For HfOsSi (P-62m), I determine with PET-OMAD-S calculations in UPET the strain along [11-20] under uniaxial stress at which the density comes to 14.320 g/cm³ within 0.010 g/cm³. The settings available to me were -2.4, -1.2, 0, +1.2 and +2.4 %, and I have no results in between.

I start at 0 % and obtain 14.262 g/cm³.

At this point my result was too low. It is known that stretching a crystal usually lowers its density, so the next setting I chose was -2.4 %, and it yielded 14.397 g/cm³.

A straight line through the last two runs reaches the target at about -1.0 %. The nearest available setting is -1.2 %, which gives 14.326 g/cm³.

This is close enough to 14.320 g/cm³ to meet the tolerance, and I stopped there.

All calculations described above appear in the following table, in the order they were made.

```
strain (%)  density (g/cm³)
0                    14.262
-2.4                 14.397
-1.2                 14.326
```